# A crystal with a wanted band gap among crystals of space group P4mm that contain oxygen

Problem: which of 15 crystals of space group P4mm that contain oxygen has a band gap of 2.131 eV, within 0.100 eV? The band gap is calculated for one candidate at a time with PBEsol in SIESTA. These values were computed on structures relaxed beforehand with PBE. The mean atomic mass of each candidate is already known and listed below.

| candidate | mean atomic mass (u) |
|---|---|
| HfTiPb2O6 | 73.68 |
| KTaAlBiO6 | 55.20 |
| NbVMo2O10 | 35.41 |
| LiTaAlBiO6 | 51.98 |
| NaHf2BiO6 | 68.49 |
| ZrHfPb2O6 | 78.01 |
| NaNb2BiO6 | 51.38 |
| HfPbO3 | 86.74 |
| NaRu2BiO6 | 53.01 |
| RbKNb2O6 | 40.64 |
| NaZr2BiO6 | 51.04 |
| RbNbO3 | 45.27 |
| NaSn2BiO6 | 56.54 |
| BaCaTiNbO6 | 41.42 |
| KNbO3 | 36.00 |

Since earlier results for crystals of space group P4mm that contain oxygen show that a higher mean atomic mass mostly comes with a larger band gap, the mean atomic mass serves as a guide.

For NaNb2BiO6, the first candidate, the result is 0.000 eV. To bring the value up, the next candidate has a higher mean atomic mass: HfPbO3 (86.74 u). It returns 2.168 eV. This is the crystal we were looking for, so the search ends.